Exercise: at which strain along [100] under uniaxial stress does the minimum direct gap of LaScTa2O8 (Cm) reach 3.71 eV, within 0.01 eV? We answer this with BLYP calculations in SIESTA 5.4.2. These calculations start from structures relaxed with PBEsol. Consider only -2, -1, 0, +1 and +2 %, since runs at any other setting are not possible here.

At 0 %, the calculation yields 3.75 eV. Too high. To learn which way to move, a second run follows at +2 %, giving 3.81 eV.

Drawing a straight line through the last two results puts the target near -1.3 %. The closest setting available is -1 %. It gives 3.72 eV. This lies within the tolerance, and the search ends.